Among 8 crystals of space group Pmm2 that contain ruthenium, we look for one with a maximum zone-centre phonon frequency without LO shift of 252 cm⁻¹, within 10 cm⁻¹. Each candidate is calculated in turn, using SevenNet-0 in SevenNet.

The following table collects the volume per atom of the candidates, as found in earlier calculations.

| candidate | volume per atom (Å³) |
|---|---|
| RuW2MoC4 | 10.469 |
| Cr2RuMoN4 | 9.243 |
| TiRuPb2O6 | 12.816 |
| Al6Ni3Rh2Ru | 12.922 |
| RhRu11 | 14.059 |
| Ru11Mo | 14.167 |
| CoRu11 | 13.783 |
| Ba2TiRuO6 | 13.338 |

For crystals of space group Pmm2 that contain ruthenium, previous results suggest that the maximum zone-centre phonon frequency without LO shift is mostly lower where the volume per atom is larger. The choice is guided by this. We start with RuW2MoC4, whose maximum zone-centre phonon frequency without LO shift comes out as 676 cm⁻¹. Too high. The next candidate, Ru11Mo, has a larger volume per atom (14.167 Å³) and gives 240 cm⁻¹. Fitting a straight line to the last two results gives a volume per atom of about 14.065 Å³ for the target. The best match left is RhRu11, with 14.059 Å³, and it gives 258 cm⁻¹. The search is therefore over: this crystal meets the requirement.